Using GPAW with PBEsol, we search for the thickness of a film with (110) faces at which the surface energy of CdS (rock salt) equals 0.750 J/m², allowing 0.005 J/m². Runs can be performed at 5.7, 9.5, 13.3 and 17.2 Å, but not at any intermediate setting.

We start at 5.7 Å, which gives 0.834 J/m².

The first run used an end setting of the range and gave a value that is too high, so only settings on one side remain. We therefore continue with 9.5 Å, which gives 0.753 J/m². The result falls within the tolerance, and no further runs are needed.